I wanted to find the uniaxial strain along z at which BP (zinc blende) had a volume per atom of 12.01 Å³, to within 0.02 Å³, and ran r2SCAN calculations in the unnamed code to find it. The set of settings open to calculation was 0, +0.5, +1, +1.5, +2, +2.5 and +3 %, and nothing else.

I started at +2.5 %, which gave 11.96 Å³. The result so far was too low, and stretching a crystal usually gives it more volume. That pointed to +3 % as the next setting, which gave 12.02 Å³. With that run inside the tolerance, the search was complete after two runs. Interpolating between the runs, exactly 12.01 Å³ would have been reached at about +2.917 %.